Calculations with MACE-MPA-0 in MACE 0.3.16 are used to find at which biaxial strain in the (001) plane the density of Sr2HfTiO6 (P4/mmm) comes to 6.242 g/cm³, within 0.020 g/cm³. The available settings are -1.5, 0, +1.5 and +3 %. No other settings can be run.

The first run, at +3 %, gives 5.985 g/cm³. The value so far is too low. Since stretching a crystal usually lowers its density, the next setting is +1.5 %. It gives 6.118 g/cm³.

A linear estimate from the last two runs puts the target near +0.1 %. We run at 0 %, the closest setting, and get 6.253 g/cm³. This value is within the tolerance of the target. The search took three runs in total.